## Setting the volume per atom of HfMoO5 (I4mm) through adjustment of the pressure

Using UPET 0.3.1 with PET-OMat-S, a series of runs is made to locate the pressure at which the volume per atom of HfMoO5 (I4mm) matches 18.1 Å³ to within 0.1 Å³. Runs may be carried out at 0, 2.5, 5 and 7.5 GPa, and at no other settings.

At 0 GPa, the starting point, the result is 19.4 Å³. It is known that pressure lowers the volume per atom. With the present value too high, the search therefore moves to 5 GPa, which returns 18.6 Å³. On a linear estimate from the two most recent runs, the target lies near 8.1 GPa. A run at 7.5 GPa, the nearest available setting, gives 18.1 Å³. The target is reached to within tolerance, and the search ends.